### Setting share of Nb replaced by Zn to reach a given lattice parameter a in NbN (WC type)

NbN (WC type): vary share of Nb replaced by Zn until the lattice parameter a is 2.9413 Å (tolerance 0.0006 Å). Calculated with HSE06 using the unnamed code. Runs are available only at 0, 5.56, 12.5 and 25 %.

The first calculation, at 12.5 %, gives 2.9431 Å.

To see which way to go from a value that is too high, run at 0 %. It gives 2.9342 Å.

Bracketed by 0 % and 12.5 %. Run at 5.56 %, in between: 2.9400 Å.

Search ends without a match. The target, 2.9413 Å, falls between the results for the adjacent settings 5.56 % and 12.5 %, and both miss the tolerance. 5.56 % comes closest with 2.9400 Å. A straight line between them crosses the target near 8.5 %.